The aim is to set the share of Ga replaced by In so that GaAs (zinc blende) reaches a volume per atom of 28.7 Å³, to within 0.3 Å³. Calculations with PBE in VASP 6.6.1 are used for this. We can only run the calculations at 0, 25, 50, 75 and 100 %.

A first calculation at 100 % gives 29.7 Å³. The first setting was the outermost one available. Its value was too high. So the remaining choices all lie on one side. We try 75 % next and obtain 28.1 Å³. Settings 75 % and 100 % sit next to each other. Their results lie either side of 28.7 Å³. Neither falls within the tolerance. The best available is 75 %, at 28.1 Å³. Drawing a line between the two results gives about 84 %.